# Crystals that contain aluminium screened for a prescribed formation energy

The aim is to identify which of 14 crystals that contain aluminium has a formation energy of -0.891 eV/atom within 0.050 eV/atom. Candidates are calculated one after another with LDA in GPAW 26.7.0. The volume per atom of each candidate, known from earlier calculations, is listed below.

| candidate | volume per atom (Å³) |
|---|---|
| Al5Cu (Pmmm) | 14.8 |
| ScAlInN3 (P3m1) | 10.4 |
| AlMo (WC type) | 14.9 |
| NbAl6Co (C2/m) | 14.3 |
| ZnAl (CsCl type) | 15.0 |
| Ti3NbAl2C2 (P-3m1) | 13.5 |
| InAlN2 (I-42d) | 12.4 |
| AlCuSeS (R3m) | 19.2 |
| AlAgS2 (I-42d) | 20.1 |
| Al7Ru (Cmmm) | 14.7 |
| AlGaSbP (P3m1) | 24.0 |
| Al7Ag (Fm-3m) | 15.8 |
| AlIn2B3As6 (Cm) | 18.8 |
| AlInCu2O4 (C2/m) | 11.4 |

In earlier results for crystals that contain aluminium, the formation energy is mostly higher when the volume per atom is larger. The selection of candidates is based on this.

1. The calculation of AlGaSbP is carried out first and gives -0.203 eV/atom.
2. The last result exceeds the target. A candidate with a smaller volume per atom is therefore calculated: AlAgS2 (20.1 Å³), which yields -0.843 eV/atom.

The search ends here, since this crystal reaches the target of -0.891 eV/atom within the tolerance after two runs.